Finding a crystal with a given minimum direct gap among crystals of three elements

We now ask which of 13 crystals of three elements has a minimum direct gap of 4.0 eV, within 0.1 eV, calculating the minimum direct gap for one candidate at a time with B1WC in VASP. The geometries entering these calculations come from a prior relaxation with HSE06. For each candidate the mean atomic mass is already known, as the following table shows.

| candidate | structure | mean atomic mass (u) |
|---|---|---|
| Na3VTe4 | P-43m | 78.79 |
| GaCuS2 | R-3m | 49.35 |
| MgPb2S3 | Immm | 89.15 |
| GaAuS2 | I-42d | 82.70 |
| CdSiO3 | R-3 | 37.70 |
| AlCuS2 | R-3m | 38.66 |
| ScVO4 | I4_1/amd | 26.65 |
| AlAgS2 | I-42d | 49.74 |
| ZrSiS4 | I4_1/amd | 41.26 |
| GaCuTe2 | I-42d | 97.12 |
| Cd2SnO4 | Pbam | 58.22 |
| ZrSiSe4 | I4_1/amd | 72.53 |
| VAg3Te4 | P-43m | 110.62 |

Within crystals of three elements, earlier results show that a smaller minimum direct gap is mostly found together with a higher mean atomic mass, and we let this guide the choice. The search opens with GaAuS2, whose calculated minimum direct gap is 0.9 eV. Since the value is too low, the search turns to a lower mean atomic mass, choosing ScVO4 (26.65 u). It gives 4.1 eV. With 4.1 eV, ScVO4 meets the target of 4.0 eV, after two runs in all.